Finding the biaxial strain in the (0001) plane that sets the minimum direct gap of GaCuO2 (P6_3/mmc)

This search looks for the biaxial strain in the (0001) plane at which GaCuO2 (P6_3/mmc) has a minimum direct gap of 1.44 eV, within 0.01 eV. Each run uses PBE in VASP. Runs are available only at -0.8, 0, +0.8 and +1.6 %.

Run one is at +1.6 % and gives 1.35 eV. The starting setting was the most extreme one available. Its value fell short of the target. Settings on the far side do not exist, so the search moved the other way. With +0.8 %, the value is 1.40 eV.

A linear estimate from the last two runs puts the target near +0.16 %. The closest setting is 0 %, which gives 1.45 eV. No further runs are needed. The tolerance is met.